Tuning the effective electron mass of HfSnSe2S2 (P3m1) by biaxial strain in the (0001) plane

Using GLLB-SC in GPAW 26.7.0, we look for the biaxial strain in the (0001) plane at which the effective electron mass of HfSnSe2S2 (P3m1) comes to 0.52 mₑ, with a tolerance of 0.01 mₑ. Before these calculations, we relax the crystal structures with PBE+D3(BJ). For this question, the available settings are -4.5, -3, -1.5 and 0 %, and we cannot compute any values in between.

The first run, at -1.5 %, gives 0.49 mₑ. The result falls short of the target. To find the direction, we need a second run, and at -4.5 % it gives 0.42 mₑ. Drawing a straight line through the last two results, we place the target at about -0.2 %. At 0 %, the nearest setting we can use, the result is 0.51 mₑ. The result falls within the tolerance, so no further run is needed.